Which of the crystals that contain sulfur has the electronic permittivity I need

I looked for a crystal among 11 crystals that contain sulfur with an electronic permittivity of 5.96, give or take 0.08. Each candidate was calculated in turn with r2SCAN in the unnamed plane-wave code. The minimum direct gap of each candidate is already known from earlier calculations, and I list it in the table below.

| candidate | minimum direct gap (eV) |
|---|---|
| Zn7CdS8 (P3m1) | 2.16 |
| Mg2AlAgS4 (I-42m) | 3.17 |
| InPSe2S2 (C2) | 2.47 |
| LiCdAgSiS4 (I-4) | 2.44 |
| AlGaCu2S4 (I-4) | 1.71 |
| RbLaS2 (R-3m) | 3.22 |
| Ca2MgS3 (Cc) | 4.09 |
| AuCSN (R3m) | 1.95 |
| Be2GaCuS4 (I-42m) | 2.80 |
| Ge2Se3S (C2) | 2.36 |
| InAgS2 (R-3m) | 0.43 |

I chose the next candidate using a trend from earlier results for crystals that contain sulfur: where the minimum direct gap is larger, the electronic permittivity is mostly lower. I started with AlGaCu2S4, which gives 6.65. Since the result is above the target, I picked Ge2Se3S, with a larger minimum direct gap of 2.36 eV. Its result is 6.22. A straight line through the last two results puts the target at a minimum direct gap of about 2.75 eV. The nearest candidate left is Be2GaCuS4 (2.80 eV), and it gives 5.99. This is the crystal I was looking for, so the search ends here.